At which biaxial strain in its plane does GeSnSe4 (single layer) reach a film height of 3.13 Å, within 0.01 Å? We determine this by PET-OMAD-S calculations with UPET 0.3.1. The runs can only be carried out at the following settings: -2.4, -1.2, 0, +1.2 and +2.4 %.

The first run, at -2.4 %, gives 3.20 Å.

Because the opening run was made at an extreme setting and already gave a value that is too high, the search can only move in one direction. We continue with 0 %, which yields 3.13 Å.

With this, the target of 3.13 Å is met within the tolerance, and the search stops.